Calculations with LDA in CP2K 2026.2 were used to determine the strain along [11-20] under uniaxial stress for which Sc6NiTe2 (P-62m) reaches a volume per atom of 20.194 Å³, within 0.002 Å³. Calculations are available only at -2.4, -1.6, -0.8 and 0 %, so the answer is limited to these settings.

A first calculation at −1.6 % yields 20.143 Å³.

Given that stretching a crystal usually gives it more volume, a value that is too low points toward 0 %, and the run there gave 20.199 Å³.

Since the results at −1.6 % and 0 % bracket the target, the next run was at −0.8 %, in between. It gives 20.194 Å³.

The result falls within the tolerance, so no further runs are needed. In total the search took three runs.